The question for this part of the work was at what strain along [1-100] under uniaxial stress the minimum direct gap of InSe (R3m) comes to 1.69 eV, within 0.01 eV. We answered it with DD-RSH-CAM calculations in VASP. Structural relaxation had already been carried out with HSE06+D3 before these values were calculated. The calculations could only be carried out at -3, -2, -1 and 0 %, so the answer has to be read from these settings.

Our starting point was 0 %, where the calculation gave 1.50 eV. Since the first result was too low and had come from a setting at the edge of the range, every remaining candidate lay on a single side of it. The search moved to -1 %, and this run gave 1.56 eV. A linear estimate from the latest two points places the target at roughly -3.2 %, and the run at the nearest setting, -3 %, returned 1.69 eV. That is close enough to the target of 1.69 eV, and no further runs were needed.